At which biaxial strain in the (0001) plane does the in-plane stress of MnGeN2 (P3m1) reach -5.25 GPa, within 0.30 GPa? I answer this with PBE calculations in VASP. Keep in mind that the calculations cover just -2, -1, +1 and +2 %. Values in between were not computed.

Starting at -1 %, I obtain -2.40 GPa. The value so far is too high. Since more stretching needs more tensile stress, I know which side to search on, and I try -2 % next. It gives -5.34 GPa. This is within the tolerance of the target, so I stop here after two runs.